Which of 14 crystals that contain nitrogen has a density of 9.2 g/cm³, within 0.3 g/cm³? The density is calculated for one candidate at a time, with SevenNet-0 in SevenNet. The mean atomic mass is already known for each candidate and is listed below.

| candidate | mean atomic mass (u) |
|---|---|
| ZrW2N3 (I4/mmm) | 83 |
| Zr2HfN3 (Immm) | 67 |
| ZrWN (P3m1) | 96 |
| InBN2 (P3m1) | 38 |
| Al2InN3 (C2/m) | 35 |
| Ta2CN (P4/nmm) | 97 |
| HfTiTaNbN4 (P2) | 70 |
| Sc3Ti2N3O4 (I-4m2) | 28 |
| LiTaNbInN4 (I-4m2) | 56 |
| YScN2 (P4/mmm) | 40 |
| Ga5InN6 (Cm) | 46 |
| Zr2Hf3N5 (C2/m) | 79 |
| ZrTaVN3 (P-6) | 61 |
| ZnIn4SnN6 (Cm) | 61 |

Since earlier results for crystals that contain nitrogen show that a higher mean atomic mass mostly comes with a higher density, the candidates are chosen with this in mind.

1. For ZrW2N3, taken first, the result is 12.7 g/cm³.
2. The result exceeds the target. The next candidate therefore has a lower mean atomic mass: LiTaNbInN4 (56 u), which gives 8.5 g/cm³.
3. Since the value lies below the target, ZrTaVN3 follows, with its higher mean atomic mass of 61 u. It yields 8.8 g/cm³.
4. The last two results indicate, by a linear estimate, a mean atomic mass of roughly 68 u. Among those left, Zr2HfN3 with 67 u is nearest, and its result is 9.2 g/cm³.

Since this is within the tolerance, this crystal is the one that was looked for.